The goal is a lattice parameter a of 5.2595 Å for BaPb (Cmcm), within 0.0100 Å. We vary the share of Ba replaced by Sr and calculate each setting with PET-OMat-S in UPET 0.3.1. The workflow accepts only 0, 25, 50, 75 and 100 % as settings, so the answer has to come from this list.

Our first run uses 100 % and returns 5.1333 Å. We begin at the edge of the range and get a value that is too low. This leaves one direction open, so we continue with 50 % and obtain 5.2573 Å. The result falls within the tolerance, and we stop after two runs.